Calculations with HSE06 in VASP, one candidate at a time, look for an electron affinity of 3.9 eV within 0.1 eV among 12 films that contain tellurium. Geometries come from a relaxation with PBEsol. Earlier calculations give the band gap of each candidate:

```
candidate	crystal structure	film	band gap (eV)
ScInTeS(11-20)	–	7 Å, Te at the surface	1.40
HgTe(110)	zinc blende	6.9 Å	1.42
InCuTe2(110)	I-42d	8.7 Å	1.54
MgCdTe2(11-20)	R3m	4.6 Å	3.19
GaAgTe2(110)	I-42d	11.1 Å	2.03
CaCdTe2(110)	–	9 Å, Cd at the surface	0.83
Ga10Hg5Te4Se6(010)	–	9 Å, Te at the surface	1.18
Hg3Te2Se(11-20)	P3m1	9.1 Å	1.24
Mg3Te2S(11-20)	P-3m1	6.0 Å	0.68
BeTe(110)	zinc blende	7.9 Å	2.54
KAgTe(100)	P4/nmm	14.2 Å	1.63
PbTe(110)	rock salt	4.6 Å	1.60
```

In earlier results for films that contain tellurium, band gaps and electron affinities mostly move in opposite directions: a larger band gap usually means a smaller electron affinity. This guides the choice.

Mg3Te2S(11-20) first. Its electron affinity comes out as 4.2 eV. The value is above the target, so the next candidate has a larger band gap. This is CaCdTe2(110) (0.83 eV), which gives 5.0 eV. Contrary to the rule of thumb, CaCdTe2(110) moved the result away from the target. Something besides band gap matters here. The search goes on. As the result exceeds the target, the next candidate should have a larger band gap. GaAgTe2(110), with 2.03 eV, yields 3.7 eV. A straight line through the last two results gives a band gap of about 1.85 eV. The nearest candidate left, KAgTe(100) with 1.63 eV, gives 2.4 eV. Against the rule of thumb, the result for KAgTe(100) moved away from the target. Band gap alone does not decide it. Search continues. Since the target is undershot, the next candidate is Ga10Hg5Te4Se6(010), whose band gap is smaller at 1.18 eV, and it returns 3.8 eV. This crystal is the one looked for, and the search ends here.